Our task is to find the pressure at which Os (hcp) has a Fermi velocity of 8.44 ×10⁵ m/s, within 0.01 ×10⁵ m/s. We shall do this by running r2SCAN calculations in GPAW. These calculations start from crystal structures that had been relaxed with another method, namely PBEsol. You cannot pick any setting you like, though. A run can be carried out at 0, 2.5, 5 and 7.5 GPa only.

We begin at 0 GPa, which gives 8.27 ×10⁵ m/s. Our first run sat at one end of the range of settings, and the value it gave was too low. The only way forward is towards the other end, so we try 5 GPa next and obtain 8.38 ×10⁵ m/s.

A straight line through the last two runs reaches the target at about 7.7 GPa. The nearest setting available is 7.5 GPa, which gives 8.44 ×10⁵ m/s. This is near enough to 8.44 ×10⁵ m/s, so we stop after three runs.

The runs discussed above are collected in the table below, in the order in which they were carried out.

```
pressure (GPa)  mean Fermi velocity (×10⁵ m/s)
0                                         8.27
5                                         8.38
7.5                                       8.44
```